Our task is to find the biaxial strain in the (001) plane at which MgZn3O4 (Cm) has an effective hole mass of 0.613 mₑ, within 0.008 mₑ. We shall do this by running PBE calculations in VASP. Runs are possible at 0, +1.5, +3 and +4.5 %, and at no other settings in between or beyond these.

Starting at 0 %, we obtain 0.661 mₑ. Our first run sat at one end of the range of settings, and the value it gave was too high. The only way forward is towards the other end, so we try +1.5 % next and obtain 0.628 mₑ.

The last step went the right way but not far enough, so we go further, to +3 %. This gives 0.588 mₑ. No setting meets the tolerance. The target of 0.613 mₑ falls between the results for +1.5 % and +3 %, which are next to each other in the list of settings. Of these, +1.5 % comes closest, giving 0.628 mₑ. Drawing a straight line between the two results suggests the target would be reached at roughly +2.1 %.